The question is this. At which strain along [110] under uniaxial stress does the minimum direct gap of WO3 (ReO3 type) reach 1.60 eV, within 0.01 eV? Calculations with r2SCAN in Quantum ESPRESSO will answer it. The structures used here come from an earlier relaxation with PBEsol. Only the settings -3, -2, -1 and 0 % can be computed. Values between them are not available.

The first setting is 0 %. It gives 1.64 eV. The value from the first run is too high. That run used the outermost setting, so nothing lies further in that direction. We therefore turn to −2 %, and obtain 1.54 eV. A linear estimate from the last two results points to about −0.8 %. We take the closest setting, −1 %, and obtain 1.60 eV. This lies within the tolerance of the target, so the search ends.